**Setting the volume per atom of MgCd5Te3S3 (Pm) by varying the biaxial strain in the (001) plane**

Which biaxial strain in the (001) plane gives MgCd5Te3S3 (Pm) a volume per atom of 30.4 Å³, within 0.1 Å³? We address this with PBE calculations in GPAW. Calculations are available only at 0, +1.2, +2.4 and +3.6 %.

The first run, at 0 %, gives 30.0 Å³. The result to date is too low. The next step follows from the fact that stretching a crystal usually gives it more volume. Setting +2.4 % gives 30.9 Å³. A straight line through the last two runs reaches the target near +1.1 %. The nearest available setting is +1.2 %. It gives 30.4 Å³. This is within the tolerance, so no further run is needed.

All runs are listed below in the order in which they were made.

```
strain (%)  volume per atom (Å³)
0                           30.0
2.4                         30.9
1.2                         30.4
```